Finding the share of Ga replaced by Al that gives Ga3As2P (P3m1) the density we want

The question here is simple: which share of Ga replaced by Al gives Ga3As2P (P3m1) a density of 4.44 g/cm³, to within 0.08 g/cm³? We answer it step by step with PBEsol calculations in VASP. Runs are possible at 0, 33.3, 66.7, 77.8 and 100 %, and at no other settings in between or beyond these.

The first run, at 100 %, gives 3.28 g/cm³. Our first run sat at one end of the range of settings, and the value it gave was too low. The only way forward is towards the other end, so we try 66.7 % next and obtain 3.83 g/cm³. The last two runs define a straight line, which crosses the target near 30 %. The closest setting on offer is 33.3 %. It gives 4.39 g/cm³. That is close enough to the target of 4.44 g/cm³, and we can stop.